The task is to pick, from 9 crystals that contain yttrium, a crystal with a Debye temperature of 637.22 K within 20.00 K. We calculate the Debye temperature with LDA in VASP, one candidate at a time. The mean atomic mass of each candidate is already known and is listed below.

| candidate | structure | mean atomic mass (u) |
|---|---|---|
| YSc2AlN4 | P2/m | 33 |
| YSc2InO6 | R3 | 39 |
| YInAg2S4 | I-4 | 68 |
| YSn3 | Cu3Au type | 111 |
| Y4Se3S | Pm-3m | 78 |
| YNi2 | cubic Laves | 69 |
| Y4As2S3 | P-6m2 | 67 |
| YTaSi2O8 | I-4m2 | 38 |
| YAlIn2N4 | P2/m | 50 |

For crystals that contain yttrium, a higher mean atomic mass mostly goes with a lower Debye temperature, as earlier results show. We use this to choose among the candidates.

A first calculation for YSc2InO6 yields a Debye temperature of 540.01 K.

Being below the target, this points to a lower mean atomic mass, so we try YSc2AlN4 at 33 u. It yields 804.11 K.

Following a straight line through the previous two results leads to a mean atomic mass of about 37 u, so the next candidate is YTaSi2O8, at 38 u. It gives 633.75 K.

It matches the target of 637.22 K, and the search stops with this crystal.